# Search over pressure for the target lattice parameter b of ZrIr2MoSi2 (Pmc2_1)

The goal is the pressure that brings the lattice parameter b of ZrIr2MoSi2 (Pmc2_1) to 7.2582 Å, with a tolerance of 0.0030 Å. The runs use r2SCAN in VASP. For this question, the workflow performs runs at 0, 2, 4 and 8 GPa and at no intermediate setting.

A first run at 0 GPa returns 7.2758 Å. The value so far is too high. Since pressure usually shortens the lattice parameters, the search moves to 4 GPa, which gives 7.2443 Å. The last two runs, joined by a straight line, point to roughly 2.2 GPa. At 2 GPa, the nearest available setting, the result is 7.2598 Å. This value falls within the tolerance, and the search concludes.

The table below gives each run in turn, in the order in which it was made.

\begin{tabular}{lr}
\hline
pressure (GPa) & b (Å) \\
\hline
0 & 7.2758 \\
4 & 7.2443 \\
2 & 7.2598 \\
\hline
\end{tabular}